This section looks for the strain along [100] under uniaxial stress that gives Be2SeS (I-42d) a maximum zone-centre phonon frequency without LO shift of 637.3 cm⁻¹, allowing a tolerance of 0.5 cm⁻¹. The calculations were carried out with r2SCAN in VASP 6.6.1. For this part of the report, the only settings that could be modelled were -0.8, 0, +0.8 and +1.6 %.

I started at 0 %, which gives 634.6 cm⁻¹. This is too low, and one run does not show which way to go, so a second run was made at +0.8 %. It gives 631.5 cm⁻¹. A linear estimate from the last two runs puts the target at roughly -0.70 %, so the next run was at -0.8 %, the closest setting available. It gives 637.5 cm⁻¹. The result is within the tolerance of the target, so the search finished after three runs.

A summary of each run, in the sequence in which they were made, is given in the table below.

| strain (%) | max. phonon at Γ, no LO shift (cm⁻¹) |
|---|---|
| 0 | 634.6 |
| 0.8 | 631.5 |
| -0.8 | 637.5 |